For Au8Sn (I4/mmm), the question is which share of Au replaced by Ag gives a volume per atom of 17.495 Å³, within 0.020 Å³. Calculations with PBEsol, run in the unnamed plane-wave code, are used to answer it. Keep in mind that runs exist only for 0, 25, 50, 87.5 and 100 %, so the answer must be one of these settings.

Run one is made at 100 %. It gives 17.303 Å³.

Run one used an extreme setting and fell short of the target. With only one direction left to try, 50 % came next and gave 17.423 Å³.

Drawing a straight line through the last two points gives about 20 % for the target. The nearest setting we can use is 25 %. It gives 17.489 Å³.

That result is close enough to the target of 17.495 Å³, and no further runs are needed.